### Finding the biaxial strain in the (11-20) plane that gives Se (P3_221) a chosen band gap

For Se (P3_221), the band gap should reach 0.286 eV, give or take 0.010 eV. The setting varied is the biaxial strain in the (11-20) plane, and each run uses LDA in FLEUR. All calculations start from structures that had already been relaxed with PBE+D3(BJ). Runs are available only at the following settings: -2, -1, 0, +1 and +2 %.

Starting at 0 %, the calculation gives 0.368 eV. That is too high. One run does not show which way to go, so a second run follows at +2 %. It gives 0.229 eV. A linear estimate from the last two runs points to about +1.2 %. The run is made at +1 %, the nearest available setting, and yields 0.287 eV. That is within the tolerance of the target, so the search ends after three runs in total.